### A worked search: mean nearest-neighbour distance across crystals of space group P4mm

Which crystal should we pick? The candidates are 12 crystals of space group P4mm. The goal is a mean nearest-neighbour distance of 2.491 Å, within 0.020 Å. We compute the mean nearest-neighbour distance of each candidate separately, with PBE in VASP 6.6.1.

Each candidate's mean atomic mass is known in advance. The table gives it:

```
candidate   mean atomic mass (u)
Zn2CdSbP                   79.18
Zn4PtTe4Se                104.60
TiCu2W                     89.70
FeCo2Pd                    70.03
Na2Al2SiSb                 41.63
ZrTaZnPt                  133.16
SrMn2Si2                   50.73
LiBe2AgP2                  32.46
Zr2Ge2TeO                  78.55
Co2Cu4PtRu                 83.53
NiPtSiGe                   88.62
BaCaTi2O6                  36.91
```

We can use a trend seen in crystals of space group P4mm. Those with a higher mean atomic mass mostly have a larger mean nearest-neighbour distance.

We begin with Co2Cu4PtRu. Its calculated mean nearest-neighbour distance is 2.535 Å.

Since the value exceeds the target, the next candidate should have a lower mean atomic mass. This is Zr2Ge2TeO, at 78.55 u, which yields 2.637 Å.

This is a setback. Zr2Ge2TeO took us away from the target, against the rule of thumb. The mean atomic mass alone does not decide the result. We go on. Since the value exceeds the target, the next candidate should have a lower mean atomic mass. This is FeCo2Pd, at 70.03 u, which yields 2.502 Å.

This crystal meets the target, 2.491 Å, and we stop after three runs.